ZnGa2O4 (spinel), volume per atom. Want 12.032 Å³, within 0.070 Å³. Will scan share of Ga replaced by Sc. MACE-MPA-0+D3(BJ) calculations in MACE 0.3.16. We can compute at 0, 25, 50, 75 and 100 % and at no other settings.

Run 1, at 50 %, gives 11.365 Å³. Too low. Probe at 100 % to find the direction. It gives 12.010 Å³. Close enough to 12.032 Å³. Search done after two runs.